Here the share of Sn replaced by C is varied until the calculated volume per atom of Si5Sn (P3m1) lies within 0.3 Å³ of 20.9 Å³. All runs use PBE in the unnamed code. Calculations are limited to a fixed set of settings, namely 0, 25, 50, 75 and 100 %.

A first calculation at 0 % yields 22.8 Å³. With the starting setting at the edge of what is available and its result above the target, the search can only proceed in one direction. It moves to 50 %, where the calculation returns 19.4 Å³.

Drawing a straight line through the two most recent results puts the target near 28 %, so the next run uses the closest available setting, 25 %, and obtains 20.9 Å³. The value is close enough to the target, and the workflow ends the search at this point.